## Locating a target formation energy among crystals of space group Fd-3m

Which of the 8 crystals of space group Fd-3m reaches a formation energy of -0.536 eV/atom, within 0.060 eV/atom? To answer this, r2SCAN calculations in VASP are run for one candidate at a time. Earlier calculations give the mean nearest-neighbour distance of each candidate, as listed below.

```
candidate  mean nearest-neighbour distance (Å)
Pb2Sb2O7                                 2.102
Pb2P2O7                                  1.939
Pb2As2O7                                 2.017
ZnAg                                     2.736
SnS2                                     2.577
LiCd                                     2.887
Sc2Ti2O7                                 1.987
Si3Sb4                                   2.655
```

For crystals of space group Fd-3m, earlier results point to a link: a larger mean nearest-neighbour distance usually comes with a higher formation energy. The search uses this as a guide.

The search opens with Pb2Sb2O7, which gives -1.482 eV/atom.

Since the result is below the target, the next candidate has a larger mean nearest-neighbour distance. The choice is SnS2 (2.577 Å), which gives -0.497 eV/atom.

With this result, the crystal sought has been found.